The question is which of 10 crystals of space group P4/mmm comes within 0.2 Å³ of a volume per atom of 16.4 Å³. Calculations with PBE in VASP 6.6.1 check one candidate at a time. For every candidate, the mean atomic mass is known in advance:

```
candidate	mean atomic mass (u)
KZr2BiO6	53
LaTaPb2O6	83
MnFe5Co4	57
Hf2InCuO6	63
Ba3CaAs2O	88
Ba2TaPO6	58
Fe5Co4Pd	62
Sr2GaAuO4	63
Ti2TaAlW4	130
Sc2SnPbO6	51
```

For crystals of space group P4/mmm, earlier results link a higher mean atomic mass to a larger volume per atom in most cases. The search uses this to pick candidates.

The search begins with MnFe5Co4, whose volume per atom is 11.4 Å³. The result stays under the target. The next candidate, LaTaPb2O6, has a higher mean atomic mass (83 u) and gives 16.6 Å³. The search stops at LaTaPb2O6: its value of 16.6 Å³ meets the target.